The task is to find, among 9 crystals of 5 elements, a crystal with a band gap of 5.371 eV, within 0.200 eV. We calculate the band gap for one candidate after another, with HSE06@PBE in GPAW. We take the crystal structures as relaxed earlier with PBE.

We already know the mean atomic mass of each crystal, and the table gives these values.

```
candidate	structure	mean atomic mass (u)
Zn6Cd2Te2SeS5	Cmm2	69
Al2In2SbAs2P	Pm	73
Sr4Zr2SnPbO12	P4/m	53
MgSnPb3Te2Se3	Cm	126
Ba4ZrHf3S2O10	P4mm	70
CsTlPtBr3Cl3	R3m	98
Cs4NbBiBr3Cl9	Cm	77
SrLi8CdB4O12	P2/m	19
CsLaZrHfO6	Amm2	64
```

In earlier results for crystals of 5 elements, crystals whose mean atomic mass is higher mostly have a band gap that is smaller. This gives us a reasonable order in which to try the candidates.

The first candidate is Al2In2SbAs2P, and its band gap comes out as 0.915 eV.

The result is below the target. We therefore choose a candidate with a lower mean atomic mass, namely Sr4Zr2SnPbO12 at 53 u, and obtain 3.160 eV.

Since the value is too low, the next candidate should have a lower mean atomic mass. We take SrLi8CdB4O12, with 19 u, which gives 5.281 eV.

This crystal is the one we were looking for, so the search ends here.